The question here is what share of Ir replaced by Ag brings the bulk modulus of ScIr (CsCl type) to 164.69 GPa, to within 4.00 GPa. Calculations with PET-OMAD-S in UPET 0.3.1 answer it. For this check, the available settings are 0, 33.3, 66.7 and 100 %, so the answer has to come from one of those.

Run 1 at 100 % comes out at 85.52 GPa.
The value from the first run is too low, and that run used the end setting of the range. So the only settings worth trying are on the opposite side. With 66.7 % the result is 112.70 GPa.
A straight line through the last two runs reaches the target at about 3 %. The nearest available setting is 0 %, which gives 164.04 GPa.
Close enough to the target of 164.69 GPa. Done after three runs.

Here are all the runs described above, in the order they were made.

\begin{tabular}{lr}
\hline
share replaced (\%) & bulk modulus (GPa) \\
\hline
100 & 85.52 \\
66.7 & 112.70 \\
0 & 164.04 \\
\hline
\end{tabular}